# Determination of the strain along [0001] under uniaxial stress at which Ti9Nb (P-6m2) reaches a specified volume per atom

The following runs, performed with PET-MAD-S 1.6 in UPET 0.3.1, seek the strain along [0001] under uniaxial stress that brings the volume per atom of Ti9Nb (P-6m2) to 17.85 Å³, with a tolerance of 0.03 Å³. Calculations are available only at the following settings: -3, -1.5, 0, +1.5 and +3 %.

Starting at 0 %, the value obtained is 17.59 Å³. So far the result is too low. It is known that stretching a crystal usually gives it more volume. The search therefore moves to +1.5 %, which yields 17.73 Å³. From the last two runs, a linear estimate puts the target at about +2.8 %. Of the settings available, +3 % lies closest, and there the result is 17.86 Å³. This lies within the tolerance around the target of 17.85 Å³, and the search ends after three runs.